We want to find the biaxial strain in the (0001) plane that brings the minimum direct gap of Zn3Cd3Se2S4 (P3m1) to 0.64 eV, with a tolerance of 0.01 eV, using PBE calculations in VASP. We are restricted to the settings -3, -2, -1 and 0 %, and no other runs can be performed.

A first calculation at 0 % yields 0.68 eV. With the first setting taken from one end of the range, the value it gives is too high, and so the search can only continue in one direction. Moving on to -1 %, we obtain 0.64 eV. Since this is close enough to the target of 0.64 eV, no further runs are needed.